The aim of this series of runs is to find the pressure at which the density of ZrC (rock salt) reaches 7.16 g/cm³, within 0.04 g/cm³. Each run is a PBEsol calculation in the unnamed code. Runs can be carried out at -2, -1, 0, 0.9, 4.5, 9, 15, 22.5 and 30 GPa and at no other settings.

Starting at 0 GPa, the value obtained is 6.74 g/cm³. The result up to here was too low. Given that pressure raises the density, the appropriate next setting was 0.9 GPa, and it gave 6.76 g/cm³. According to a linear estimate based on the last two runs, the target is reached at about 18.90 GPa. The nearest available setting is 22.5 GPa, where the result is 7.31 g/cm³. A straight line through the last two runs reaches the target at about 16.61 GPa. The nearest available setting is 15 GPa, and the run there gives 7.13 g/cm³. This is within the tolerance of the target, so the search ended here after four runs.